The question was at which pressure the density of Li2HfF6 (P-31m) reached 5.71 g/cm³, within 0.03 g/cm³. We answered it with HSE06 calculations in VASP 6.6.1. The answer had to come from runs at 0, 3, 6 and 9 GPa. Those were the only settings allowed.

First we tried 0 GPa. That gave 5.14 g/cm³. The current value was too low. The next step followed from the fact that pressure raises the density. We chose 3 GPa. It gave 5.37 g/cm³.

The last step went the right way but not far enough. The next run was at 6 GPa. It gave 5.56 g/cm³. From the last two runs, a straight line gave about 8.4 GPa. We took 9 GPa, the closest available. It gave 5.72 g/cm³. The result was close enough to the target of 5.71 g/cm³. The search ended after four runs.